Target: net spin moment per atom of Fe (bcc) equal to 2.34 μB, within 0.02 μB. The thickness of a film with (001) faces needed is found from PBE calculations in VASP. Only the settings 4.2, 9.9, 15.6 and 21.2 Å are available for calculation.

Run 1, at 15.6 Å: 2.42 μB. The value is above the target. A second run at 21.2 Å is made to find the direction and gives 2.35 μB. The result lies within the tolerance of the target, so the search was ended after two runs.